To find a crystal with an ionisation energy of 5.110 eV within 0.060 eV among 13 films that contain indium, candidates are calculated one after another with MS2 in VASP 6.6.1. All structures were first relaxed with PBEsol and then used for these calculations. Earlier calculations provide the band gap of all candidates, as summarized below.

```
candidate,crystal structure,film,band gap (eV)
AlGaInP3(11-20),P3m1,7.9 Å,1.585
Al3In2As5(100),Imm2,4.1 Å,1.986
In3SbAsP(11-20),P3m1,4.3 Å,1.564
Al2GaIn3As3P3(010),Cm,6.1 Å,0.628
AlIn4AsP4(11-20),R3m,8.3 Å,1.502
InTe(101),I4/mcm,8.1 Å,0.248
Sc3AlInN5(110),I4mm,8.9 Å,1.031
AlIn2SbAs2(11-20),P3m1,8.7 Å,1.151
InCuSe2(110),I-42d,8.2 Å,0.825
ScInCu2O4(010),C2/m,8.1 Å,0.761
In2SeS(100),Pmn2_1,8.1 Å,1.180
GaInSb2(11-20),R3m,8.9 Å,0.729
Al2In3As4N(010),R3m,8.1 Å,0.920
```

For films that contain indium, earlier results link a larger band gap with a higher ionisation energy in most cases, which indicates where to look next. The first candidate is In3SbAsP(11-20), with an ionisation energy of 5.182 eV. The value is too high, which points to a smaller band gap. The next candidate, AlIn4AsP4(11-20) at 1.502 eV, gives 5.466 eV. With AlIn4AsP4(11-20), the result moved the wrong way, a sign that the band gap does not determine everything. The search proceeds nonetheless. The next candidate, In2SeS(100), has a smaller band gap of 1.180 eV, chosen because the last result was too high. Its result is 5.552 eV. The result for In2SeS(100) moved away from the target, against the rule of thumb, so the band gap is not all that matters. The search continues. Since the result exceeds the target, the next choice is InCuSe2(110), whose band gap of 0.825 eV is smaller. It yields 5.090 eV. This crystal is the one sought, which ends the search after four runs.